The task is to find, among 8 crystals that contain chlorine, one with a minimum direct gap of 5.56 eV, within 0.10 eV. Candidates are calculated one by one with HSE03 in VASP 6.6.1. The geometries come from an earlier relaxation with r2SCAN. For each candidate the mean atomic mass is available in advance:

<table>
<tr><th>candidate</th><th>structure</th><th>mean atomic mass (u)</th></tr>
<tr><td>Cs2SnI4BrCl</td><td>I4mm</td><td>112</td></tr>
<tr><td>CsMgCl3</td><td>P6_3/mmc</td><td>53</td></tr>
<tr><td>K2CuSbCl6</td><td>Fm-3m</td><td>48</td></tr>
<tr><td>Na3ScCl4F2</td><td>I4/mmm</td><td>29</td></tr>
<tr><td>ScCl3</td><td>ReO3 type</td><td>38</td></tr>
<tr><td>MgH4Cl2O2</td><td>C2/m</td><td>15</td></tr>
<tr><td>LaYCl6</td><td>P-6</td><td>55</td></tr>
<tr><td>LiAgCl2</td><td>R-3m</td><td>46</td></tr>
</table>

Earlier results for crystals that contain chlorine show a trend. Those with a higher mean atomic mass mostly have a smaller minimum direct gap. This guides the choice. The first candidate is Cs2SnI4BrCl. Its minimum direct gap comes out at 1.11 eV. The value falls short. The choice moves to a lower mean atomic mass: K2CuSbCl6, at 48 u. It gives 2.73 eV. The result is below the target. So the next pick is MgH4Cl2O2, with a lower mean atomic mass of 15 u. It gives 6.70 eV. A straight line through the last two results puts the target at a mean atomic mass of about 24 u. Of the candidates left, Na3ScCl4F2 comes nearest, at 29 u. It gives 5.53 eV. This crystal matches the target 5.56 eV. The search stops after four runs.